Mo3SeS5 (Cm): choosing the share of S replaced by Cl to reach a target maximum gap near the Fermi level

The question here is at which share of S replaced by Cl the maximum gap near the Fermi level of Mo3SeS5 (Cm) reaches 0.674 eV, within 0.009 eV. We answer it with PBE calculations in Quantum ESPRESSO. We took the structures as relaxed with PBE+D3(BJ) and did not relax them again. The choice is limited to 0, 6.67, 10 and 20 %. Runs at other settings are not possible.

Our starting point is 10 %, which gives 0.649 eV. Too low so far. We need a second point to see the trend, and a run at 6.67 % gives 0.672 eV. That is close enough to the target of 0.674 eV, and the search stops after two runs.